## Screening of crystals of two elements for elastic constant C11

Which of 11 crystals of two elements has an elastic constant C11 of 324.32 GPa, to within 10.00 GPa? To answer this, the elastic constant C11 is calculated for individual candidates in turn, using LDA in the unnamed plane-wave code.

The following table summarises the formation energy of the candidates, taken from earlier calculations.

```
candidate  structure  formation energy (eV/atom)
LiPt7          Fm-3m                      −0.260
TaCu         WC type                       0.262
Cu4Pt           R-3m                      −0.027
ZnAg          P4/mmm                      −0.067
FePd       CsCl type                       0.174
FeCo       CsCl type                       0.023
LiPd7          Fm-3m                      −0.169
RuO2            Pa-3                      −1.360
GeSe       rock salt                      −0.239
MoPb2         P6_222                       0.644
TaC            P-62m                      −0.139
```

Among crystals of two elements, a higher formation energy has in earlier results mostly gone with a lower elastic constant C11. The choice of candidates is guided accordingly. The first candidate is Cu4Pt, whose elastic constant C11 comes out as 371.78 GPa. The result lies above the target, so TaCu is taken next because of its higher formation energy of 0.262 eV/atom. It gives 265.56 GPa. Using a linear estimate from the last two results, the target corresponds to a formation energy of about 0.102 eV/atom. FePd is closest with 0.174 eV/atom, and its calculation yields 133.38 GPa. The calculation for FePd runs against the rule of thumb, moving the result away from the target. Other influences besides the formation energy must be present. The search continues. With the result too low, a candidate with a lower formation energy is selected, namely FeCo at 0.023 eV/atom. It yields 319.82 GPa. This crystal matches the target of 324.32 GPa within the tolerance. The search ends after four runs.